For BP (wurtzite), the biaxial strain in the (11-20) plane is varied until the calculated density equals 3.005 g/cm³ within 0.010 g/cm³. All runs use PBEsol in Quantum ESPRESSO. Calculations are available only at the following settings: -3.6, -2.4, -1.2 and 0 %.

A first calculation at −2.4 % yields 3.135 g/cm³. With the result too high, the next setting is chosen on the side indicated by physics: stretching a crystal usually lowers its density. The run at −1.2 % returns 3.069 g/cm³. The linear estimate based on the last two runs is approximately 0.0 %. The closest setting that can be used is 0 %, and it yields 3.005 g/cm³. This satisfies the tolerance, and the search is concluded.